Which of 10 crystals that contain barium has a maximum zone-centre phonon frequency without LO shift of 376.6 cm⁻¹, within 10.0 cm⁻¹? Maximum zone-centre phonon frequency without LO shift is calculated one candidate at a time with MACE-MPA-0 in MACE 0.3.16.

The bulk modulus of each candidate is known from earlier calculations.

| candidate | structure | bulk modulus (GPa) |
|---|---|---|
| BaSrNb2O6 | Fm-3m | 162.52 |
| BaTa2PbO6 | P4/mmm | 170.83 |
| BaNi2AsP | P4mm | 81.90 |
| KBa2Ta3O9 | P-3m1 | 166.83 |
| Ba2YNi4O8 | Cmmm | 105.65 |
| BaCaMg2O4 | P4/mmm | 87.71 |
| Ba2SrBiP | P4/mmm | 29.90 |
| BaFe2BiP | I4mm | 63.10 |
| BaSrHfTaO6 | F-43m | 154.77 |
| BaSnSeO2 | P4/mmm | 74.54 |

Earlier results for crystals that contain barium show that those with a higher bulk modulus mostly have a higher maximum zone-centre phonon frequency without LO shift. This guides the choice. Start with BaCaMg2O4. Its maximum zone-centre phonon frequency without LO shift is 523.0 cm⁻¹. To bring the result down, Ba2SrBiP was tried, having a lower bulk modulus of 29.90 GPa. It gives 178.6 cm⁻¹. The last two results, joined by a straight line, reach the target at a bulk modulus of approximately 63.14 GPa. The next candidate is therefore BaFe2BiP (63.10 GPa), giving 371.1 cm⁻¹. It is within tolerance, so this is the crystal sought.